## Searching crystals with the cubic perovskite structure that contain oxygen for a given Sommerfeld coefficient

The aim is to find, among 9 crystals with the cubic perovskite structure that contain oxygen, one with a Sommerfeld coefficient of 0.85 mJ/(K²·mol of atoms) (tolerance 0.04 mJ/(K²·mol of atoms)). Each candidate is calculated in turn with PBEsol+DMFT in w2dynamics. The structures had been relaxed with PBEsol beforehand. DMFT describes the paramagnet at 600 K. The table lists the quasiparticle mass enhancement for each candidate, from previous calculations.

| candidate | mass enhancement |
|---|---|
| NdCuO3 | 1.292 |
| SmNiO3 | 2.366 |
| SmCuO3 | 1.295 |
| BaRuO3 | 2.109 |
| BaMoO3 | 1.487 |
| LaCuO3 | 1.288 |
| MoPbO3 | 1.556 |
| YCuO3 | 1.292 |
| BaNbO3 | 1.221 |

Previous results for crystals with the cubic perovskite structure that contain oxygen say that a larger quasiparticle mass enhancement mostly means a larger Sommerfeld coefficient, at least within this group. The search relies on that.

1. The first run, for SmNiO3, gives 1.35 mJ/(K²·mol of atoms).
2. Too high. Moving to a smaller quasiparticle mass enhancement, I ran BaRuO3 (quasiparticle mass enhancement 2.109) and got 6.52 mJ/(K²·mol of atoms).
3. BaRuO3 breaks the expected trend, which shows that quasiparticle mass enhancement does not account for everything. Since the value is too high, a smaller quasiparticle mass enhancement is needed. BaNbO3, with 1.221, gives 0.84 mJ/(K²·mol of atoms).

That is close enough to 0.85 mJ/(K²·mol of atoms) to be within the tolerance, so this crystal is the one sought.